### Finding the pressure that gives AlNi (CsCl type) a chosen volume per atom

For AlNi (CsCl type), the pressure is sought at which the volume per atom comes to 11.26 Å³ (within 0.02 Å³). The runs use PBEsol in Quantum ESPRESSO. The accessible settings are limited to 0, 2.5, 5 and 7.5 GPa.

The first run, at 0 GPa, gives 11.73 Å³. The result so far is too high. As pressure lowers the volume per atom, the search moves to 5 GPa, which yields 11.40 Å³. A linear estimate from the last two runs gives about 7.1 GPa. The next run uses the nearest setting, 7.5 GPa, and gives 11.26 Å³. The target 11.26 Å³ is met within the tolerance, and the search ends.